The goal is to find the biaxial strain in the (001) plane that gives Pt2NCl (P-4m2) a maximum zone-centre phonon frequency without LO shift of 702 cm⁻¹, within 1 cm⁻¹. Calculations with PET-OMat-S in UPET are used for this. We were limited to runs at -1.6, -0.8, 0, +0.8 and +1.6 %.

The first run, at 0 %, gives 709 cm⁻¹.

The result is above the target. With only one run, the direction is not yet known. A second run at +1.6 % gives 703 cm⁻¹.

This is within the tolerance. The search is complete.